The mean nearest-neighbour distance is to be calculated, candidate by candidate, for 11 crystals of three elements until one matches 1.9726 Å within 0.0300 Å. All runs use PBE in CP2K. The mean atomic mass of each candidate is already known and listed below.

| candidate | structure | mean atomic mass (u) |
|---|---|---|
| Sc2GaC2 | I4/mmm | 37 |
| ZrGeN2 | P-6m2 | 48 |
| VMoC2 | R-3m | 43 |
| Zn6TeS5 | P3m1 | 57 |
| Mn2TeSe | P-4m2 | 79 |
| SrPbO3 | cubic perovskite | 69 |
| Hf2Si3Ge5 | R3m | 80 |
| Ti3SnO8 | R-3 | 33 |
| Ga3InO6 | Cm | 42 |
| SrZrAs2 | R-3m | 82 |
| Ir3MoO8 | C2/m | 67 |

Earlier results for crystals of three elements show that a higher mean atomic mass mostly goes with a larger mean nearest-neighbour distance, which guides the choice of candidates.

Starting with ZrGeN2, we obtain a mean nearest-neighbour distance of 2.3157 Å.

This is too high, so a crystal with a lower mean atomic mass follows: Ti3SnO8, with 33 u. It gives 1.9970 Å.

No further candidates need to be examined, since this crystal meets the tolerance.